Calculations at the r2SCAN level with VASP were used to find the pressure for which the lattice parameter a of K2TeOF4 (Cmcm) equals 6.0840 Å to within 0.0080 Å. The search is limited to the values 0, 1.5, 3 and 4.5 GPa, at which calculations can be performed.

At 0 GPa, a value of 6.2469 Å was obtained. The value obtained so far was too high. Since pressure usually shortens the lattice parameters, the search moved to 1.5 GPa, which gave 6.1738 Å.

A straight line through the last two runs reaches the target at about 3.3 GPa. The nearest available setting, 3 GPa, gave 6.1223 Å. A linear estimate based on the last two results places the target near 4.1 GPa. The closest available setting is 4.5 GPa, at which 6.0824 Å was obtained. With this value, the target is reproduced within the tolerance, and the search was terminated.